This page tracks a search through 9 crystals that contain strontium for a density of states near the Fermi level of 0.18 states/eV per atom within 0.01 states/eV per atom, with each candidate calculated separately in VASP 6.6.1 at the PBEsol+U level. These calculations start from structures that had already been relaxed with PBEsol. The mean atomic mass is already known for every candidate and is listed below.

```
candidate                  mean atomic mass (u)
SrCoO3 (cubic perovskite)                  38.9
Sr2CrO4 (I4/mmm)                           41.6
Sr2TiVO6 (P4/mmm)                          37.0
Sr2VCoO6 (P4/mmm)                          38.1
Sr2TiNbO6 (P4/mmm)                         41.2
Sr2HfNbO6 (P4/mmm)                         54.3
Sr2TiNbO6 (I4/m)                           41.2
Sr2NbRuO6 (P4/mmm)                         46.5
Sr2VAlO6 (P4/mmm)                          34.9
```

Earlier results for crystals that contain strontium show that those with a higher mean atomic mass mostly have a higher density of states near the Fermi level, and this guides which candidate to try next. Starting with Sr2CrO4, the density of states near the Fermi level is 0.30 states/eV per atom. That is too high, so a crystal with a lower mean atomic mass is next: Sr2TiVO6, whose mean atomic mass is 37.0 u. It gives 0.20 states/eV per atom. From a straight line through the previous two points, the target should correspond to a mean atomic mass near 36.1 u. Sr2VAlO6, with 34.9 u, is the closest candidate left and comes out at 0.08 states/eV per atom. The search is closed without a match. In the course of three runs, the computed results and the search rule together indicated that the crystal we want should have a mean atomic mass between 34.9 u and 37.0 u, yet none of the candidates still left to try has a mean atomic mass in that span. The closest we came was with Sr2TiVO6, at 0.20 states/eV per atom.